**Finding the biaxial strain in the (001) plane that gives TeO2 (P4_32_12) a wanted band gap**

At which biaxial strain in the (001) plane does the band gap of TeO2 (P4_32_12) reach 2.66 eV, within 0.01 eV? This is answered with PBE calculations in GPAW 26.7.0. The available settings are -1.6, -0.8, 0, +0.8 and +1.6 %. Runs at other values are not possible.

Run 1 is at +0.8 %. It gives 2.60 eV.

That is lower than wanted, but from one run the direction is unclear. A run at 0 % gives 2.66 eV.

That is close enough to the target 2.66 eV, and the search ends after two runs.